A transverse strain of 0.72 %, within 0.07 %, was sought for TaV2 (cubic Laves) by varying the strain along [111] under uniaxial stress. All runs were performed with PET-OMat-S in UPET 0.3.1. Runs are restricted to the settings -1.6, -0.8, +0.8 and +1.6 %.

The search was begun at +1.6 %, where -0.63 % was obtained.

Because a crystal that is stretched in one direction usually shrinks across it, a value that is too low indicates on which side the next setting should lie. Accordingly, -0.8 % was tried, with a result of 0.34 %.

A straight line through the last two runs reaches the target at about -1.74 %. The nearest available setting, -1.6 %, gave 0.67 %.

The value agrees with the target of 0.72 % within the tolerance, and the search was therefore stopped after three runs.